The question was which of 14 crystals that contain aluminium had a mean nearest-neighbour distance of 2.40 Å, within 0.03 Å. The mean nearest-neighbour distance was calculated with LDA in SIESTA 5.4.2, one candidate at a time.

The values of the mean atomic mass, known in advance for each candidate, are collected below.

| candidate | structure | mean atomic mass (u) |
|---|---|---|
| AlGa4Sb2P3 | Cm | 64 |
| Al2CoPt | Heusler | 77 |
| BeAlGaO4 | P2_1/m | 24 |
| Al2SiO5 | Cmcm | 20 |
| AlAuTe2 | I-42d | 120 |
| Al4AsPN2 | Imm2 | 30 |
| Hf3Ti3Al2Ni | Amm2 | 88 |
| Mg2AlGa3O8 | R-3m | 29 |
| AlIn3SbAs2P | Amm2 | 84 |
| Al2Co | P4/mmm | 38 |
| Al4C3 | R-3m | 21 |
| AlInAs2 | P-4m2 | 73 |
| AlB7P8 | Imm2 | 22 |
| Al2GaN3 | I-4m2 | 28 |

The selection was guided by earlier results for crystals that contain aluminium, in which the mean nearest-neighbour distance was mostly larger where the mean atomic mass was higher.

1. A first calculation, for BeAlGaO4, gave a mean nearest-neighbour distance of 1.70 Å.
2. This was too low, so a crystal with a higher mean atomic mass was taken next: Hf3Ti3Al2Ni, whose mean atomic mass was 88 u. It gave 2.63 Å.
3. A straight line through the last two results put the target at a mean atomic mass of about 72 u. Of the candidates left, AlInAs2 came nearest, at 73 u, and it gave 2.50 Å.
4. A linear estimate from the last two results placed the target near a mean atomic mass of 61 u. The closest remaining candidate was AlGa4Sb2P3, with 64 u, which gave 2.40 Å.

The crystal examined last was accordingly the one being looked for.